Selection of a crystal with a target lattice parameter a from crystals of the Cu3Au type that contain platinum

Which of 12 crystals of the Cu3Au type that contain platinum has a lattice parameter a of 4.1140 Å, within 0.0100 Å? The candidates are calculated one by one with PET-OMat-S in UPET 0.3.1.

The following table gives the mean atomic mass of every candidate, which is known in advance.

```
candidate	mean atomic mass (u)
GaPt3	163.74
LaPt3	181.04
VPt3	159.05
CdPt3	174.41
NiPt3	160.98
TiPt3	158.28
InPt3	175.01
YPt3	168.54
Pt3Rh	172.04
Cu3Pt	96.43
LuPt3	190.05
Pt3Ru	171.58
```

Earlier results for crystals of the Cu3Au type that contain platinum show that those with a higher mean atomic mass mostly have a larger lattice parameter a. This guides the choice of candidates. For Cu3Pt, the first candidate, the calculated lattice parameter a is 3.7172 Å. With the value too low, YPt3 is chosen next for its higher mean atomic mass of 168.54 u. Its result is 4.1203 Å. The search is complete, since this crystal meets the target, 4.1140 Å.